Identifying, among crystals of space group P-42_1m, a crystal with a specified elastic constant C13

Among 8 crystals of space group P-42_1m, a crystal is sought with an elastic constant C13 of 152.47 GPa, within a tolerance of 4.00 GPa. The elastic constant C13 of each candidate is calculated in turn with PBEsol, using the unnamed code.

The table below lists the mean nearest-neighbour distance of each candidate, taken from earlier calculations.

| candidate | mean nearest-neighbour distance (Å) |
|---|---|
| GeSnO4 | 1.926 |
| HfSnO4 | 2.070 |
| RuWO4 | 1.933 |
| TiVO4 | 1.894 |
| MgTe3 | 2.855 |
| SnSiO4 | 1.833 |
| ScAgS2 | 2.520 |
| YAgS2 | 2.603 |

In earlier results for crystals of space group P-42_1m, the mean nearest-neighbour distance and the elastic constant C13 mostly move in opposite directions, those with a larger mean nearest-neighbour distance having a lower elastic constant C13. This serves as a guide to the choice. The search begins with RuWO4, whose elastic constant C13 is calculated to be 218.94 GPa. This result is too high, so a crystal with a larger mean nearest-neighbour distance is taken next: ScAgS2, with a mean nearest-neighbour distance of 2.520 Å. It gives 63.54 GPa. The last two results, joined by a straight line, point to a mean nearest-neighbour distance of about 2.184 Å. This is best matched among the remaining candidates by HfSnO4 (2.070 Å), for which the value is 151.81 GPa. Accordingly, this is the crystal that was looked for, and no further candidates need be examined.